This search goes through 9 films with (100) faces looking for a surface energy of 1.0 J/m² within 0.1 J/m². The surface energy of each candidate comes from a separate PET-OMat-S+D3(BJ) calculation in UPET. The table below lists the mean nearest-neighbour distance of each candidate, taken from earlier calculations.

```json
[
  {"candidate": "MgCd2Se3(100)", "crystal structure": "I-4m2", "film": "10.7 Å", "mean nearest-neighbour distance (Å)": 2.586},
  {"candidate": "K4NaCl5(100)", "crystal structure": "C2/m", "film": "6.4 Å", "mean nearest-neighbour distance (Å)": 2.867},
  {"candidate": "Al3Ga2As3P2(100)", "crystal structure": "Imm2", "film": "7.9 Å", "mean nearest-neighbour distance (Å)": 2.394},
  {"candidate": "Hg3Te2Se(100)", "crystal structure": "I-4m2", "film": "4.5 Å", "mean nearest-neighbour distance (Å)": 2.700},
  {"candidate": "K2NiAs2(100)", "crystal structure": "Cmcm", "film": "12.8 Å", "mean nearest-neighbour distance (Å)": 2.715},
  {"candidate": "Ga3SbAs2(100)", "crystal structure": "I-4m2", "film": "6.3 Å", "mean nearest-neighbour distance (Å)": 2.506},
  {"candidate": "SnO2(100)", "crystal structure": "rutile", "film": "12.0 Å", "mean nearest-neighbour distance (Å)": 2.059},
  {"candidate": "KMgAs(100)", "crystal structure": "P4/nmm", "film": "4.6 Å", "mean nearest-neighbour distance (Å)": 2.799},
  {"candidate": "YSc4N5(100)", "crystal structure": "C2/m", "film": "9.4 Å", "mean nearest-neighbour distance (Å)": 2.103}
]
```

For films with (100) faces, earlier calculations suggest that as mean nearest-neighbour distance rises, surface energy tends to fall. The choice of the next candidate follows this trend.

Our first calculation is for Ga3SbAs2(100), with a result of 0.8 J/m². We need to go up, so we try Al3Ga2As3P2(100), whose mean nearest-neighbour distance of 2.394 Å is smaller. The calculation gives 1.0 J/m². That matches 1.0 J/m² within the tolerance, so this crystal is the one, found after two runs.